Locating a wanted longitudinal speed of sound among crystals of space group Pm

Which of the 12 crystals of space group Pm reaches a longitudinal speed of sound of 4.774 km/s, within 0.080 km/s, follows from calculations with PBEsol in VASP 6.6.1, run for one candidate at a time.

The table below gives the known mean atomic mass for all candidates.

| candidate | mean atomic mass (u) |
|---|---|
| MgZnCd2Se4 | 78.8 |
| Zn4TeSeS2 | 66.5 |
| Zn4Te3Se | 90.4 |
| ZnCd2HgSe3S | 95.0 |
| Cd4TeSe2S | 95.9 |
| Ga4SbAs2P | 72.7 |
| MgZnCd2S4 | 55.3 |
| Pb2SeSO6 | 62.1 |
| Al3GaSbAs2P | 56.7 |
| Ga4AsP3 | 55.8 |
| Y2Ti4AgAuO12 | 43.3 |
| MgZnCd2Te4 | 103.1 |

Earlier results for crystals of space group Pm show that those with a higher mean atomic mass mostly have a lower longitudinal speed of sound. This guides the choice of candidates.

The first result, for Zn4TeSeS2, is 4.575 km/s.

The result falls short of the target. The search moves to a lower mean atomic mass and takes Pb2SeSO6 (62.1 u), which gives 3.458 km/s.

The step to Pb2SeSO6 goes the wrong way despite the rule of thumb. The mean atomic mass guides the search only roughly. Since the value lies below the target, the search picks MgZnCd2S4, whose mean atomic mass of 55.3 u is lower. It gives 4.719 km/s.

This crystal is the one the search looks for, so the search stops here.